Finding the biaxial strain in the (0001) plane at which AlIn5N6 (P3m1) attains a chosen volume per atom

Using PBE in Quantum ESPRESSO 7.5, I searched for the biaxial strain in the (0001) plane at which the calculated volume per atom of AlIn5N6 (P3m1) equals 14.79 Å³ to within 0.03 Å³. Calculations can be carried out only at the following settings: -1.5, -0.75, 0, +0.75 and +1.5 %.

My first run used +1.5 % and gave a value of 15.37 Å³. Given that stretching a crystal usually gives it more volume, and that the value so far was too high, the appropriate next setting was +0.75 %. At this setting I found 15.22 Å³. From a linear estimate through the last two points, the target should lie at roughly -1.40 %. I chose -1.5 % as the nearest available setting, which gave 14.78 Å³. This lies within the tolerance around the target of 14.79 Å³, so I ended the search after three runs.